# Target volume per atom of SnSiO4 (P2): scan over share of Si replaced by Ge

Calculations with PBE in VASP 6.6.1 were run for SnSiO4 (P2) to find the share of Si replaced by Ge giving a volume per atom of 16.048 Å³, within 0.020 Å³. Only the settings 0, 33.3, 66.7 and 100 % were accessible to the calculations.

The first run, at 66.7 %, gave 16.270 Å³. Because the value was too high and one run could not tell the direction, the next run was placed at 0 %. It gave 15.856 Å³. Drawing a straight line through the last two results gave about 31 % for the target. The run at 33.3 %, the nearest possible setting, gave 16.057 Å³. With this result inside the tolerance, the search was complete after three runs.

Each run described above appears in the table that follows, in the order in which it was carried out.

| share replaced (%) | volume per atom (Å³) |
|---|---|
| 66.7 | 16.270 |
| 0 | 15.856 |
| 33.3 | 16.057 |